Reaching a target transverse strain for FeNiPt2 (P4/mmm) by varying the strain along [001] under uniaxial stress

At which strain along [001] under uniaxial stress does the transverse strain of FeNiPt2 (P4/mmm) reach -0.35 %, within 0.08 %? We answer this with PBE calculations in VASP. We can run calculations at -2.4, -1.2, +1.2 and +2.4 %, and at no other settings.

Our first run is at -2.4 % and gives 0.84 %.

It is well established that a crystal that is stretched in one direction usually shrinks across it. With the current value too high, the sensible next choice is -1.2 %, and it yields 0.40 %.

A linear estimate from the last two results puts the target near +0.8 %. We therefore run at +1.2 %, the closest available setting, and obtain -0.37 %.

This meets the tolerance, and the search ends here, having taken three runs in total.